We looked for the biaxial strain in the (100) plane that brings the band gap of ZrHf3Se2S6 (Cm) to 0.399 eV, with a tolerance of 0.020 eV, using PBE+D3(BJ) in VASP 6.6.1. Our choice was restricted to the settings we could actually run, which were -1.2, 0, +1.2 and +2.4 %.

The first run, at -1.2 %, gives 0.206 eV. The value from the first run, at the extreme setting, was too low. With only one direction left to go, we moved on to 0 %. This run gave 0.401 eV. We stopped here, since this result is within the tolerance. In total the search took two runs.